### A crystal with a target band gap among crystals that contain nitrogen

Among 14 crystals that contain nitrogen, a crystal with a band gap of 3.985 eV is sought, with a tolerance of 0.090 eV. Each candidate is calculated in turn, using LDA in Quantum ESPRESSO 7.5. The crystal structures had been relaxed with r2SCAN before these calculations.

Each candidate's mean atomic mass is already available. The values are given below.

```
candidate  structure  mean atomic mass (u)
In2AsN         P-4m2                 79.64
Ga2InN3       P6_3mc                 49.38
TiNb3N4         Pmm2                 47.83
TaAgN2          R-3m                 79.21
InN         wurtzite                 64.41
Al3GaPN3          Pm                 27.96
HfNb2V2N5        R3m                 53.62
Al3InN4           Cm                 31.47
YScGa2N4        P4mm                 41.17
NbW2CN2           Pm                 83.44
Si5GeN8           Pm                 23.22
YSc2In2N5        R3m                 47.85
YAlGa2N4         I-4                 38.92
WN          wurtzite                 98.92
```

For crystals that contain nitrogen, earlier results link mean atomic mass and band gap. Those with a higher mean atomic mass mostly have a smaller band gap. This relation guides the choice. The first candidate is TaAgN2. Its band gap comes out as 0.721 eV. Being below the target, this calls for a candidate with a lower mean atomic mass. Si5GeN8, at 23.22 u, gives 3.998 eV. Si5GeN8 gives 3.998 eV, which meets the target. In total, two runs were needed.